# Matching a set density of states near the Fermi level within crystals that contain tin

This entry identifies which of 10 crystals that contain tin has a density of states near the Fermi level of 0.19 states/eV per atom, within 0.01 states/eV per atom. It calculates the density of states near the Fermi level for one candidate at a time with rVV10 in Quantum ESPRESSO 7.5.

For every candidate, the mean atomic mass is already known and appears in the table.

| candidate | mean atomic mass (u) |
|---|---|
| WSnSe4 (P3m1) | 103.1 |
| SnC (P3m1) | 65.4 |
| ReSnS4 (P-6m2) | 72.2 |
| Ag2PdSn (Heusler) | 110.2 |
| SiSn3 (P3m1) | 96.1 |
| Si3Ge2SnC2 (P3m1) | 46.5 |
| CuAg2Sn (Heusler) | 99.5 |
| WSnTe4 (P3m1) | 135.5 |
| Cd3SnTe2Se2 (Pm) | 108.6 |
| WSnS4 (P3m1) | 71.8 |

The search relies on a trend from earlier results for crystals that contain tin: where the mean atomic mass is higher, the density of states near the Fermi level is mostly higher as well. The first result, for ReSnS4, is 0.39 states/eV per atom. That is too high, so the next candidate has a lower mean atomic mass: Si3Ge2SnC2, with a mean atomic mass of 46.5 u. It gives 0.19 states/eV per atom. This matches the target of 0.19 states/eV per atom, and the search ends after two runs.